This search looks for the biaxial strain in its plane that brings the film height of Mo3SnTe8 (single layer) to 11.16 Å within 0.02 Å. All runs use PBE+D3(BJ) in VASP 6.6.1. Only the settings -1.2, 0, +1.2 and +2.4 % were available for the runs.

Starting at 0 %, the calculation gives 11.30 Å. The result lies above the target. To find out which way to move, the next run is made at +2.4 %, which gives 10.99 Å. Linear estimation from the last two runs gives about +1.1 %. At +1.2 %, the closest setting available, the result is 11.16 Å. That result lies close enough to 11.16 Å, so no further run is needed.

The table that follows gives every run in the sequence in which it was carried out.

```
strain (%),height (Å)
0,11.30
2.4,10.99
1.2,11.16
```